Here we search for the pressure at which the maximum zone-centre phonon frequency without LO shift of HfSeS (P-3m1) equals 354.58 cm⁻¹ to within 2.00 cm⁻¹, using PET-OMat-S+D3(BJ) in UPET. The workflow supports runs at 0, 2, 4 and 8 GPa and at no other settings.

To begin with, we calculate at 0 GPa and get 320.72 cm⁻¹. A first run at the outermost setting gave a value that was too low. The only way to go from there is toward the other end, so we tried 4 GPa next and got 336.43 cm⁻¹. Drawing a straight line through the last two results puts the target at about 8.6 GPa. We run at 8 GPa, the closest setting available, and get 354.26 cm⁻¹. This meets the target of 354.58 cm⁻¹ within the tolerance, so no further runs are needed.

The table below lists every run from this section in the order it was carried out.

| pressure (GPa) | max. phonon at Γ, no LO shift (cm⁻¹) |
|---|---|
| 0 | 320.72 |
| 4 | 336.43 |
| 8 | 354.26 |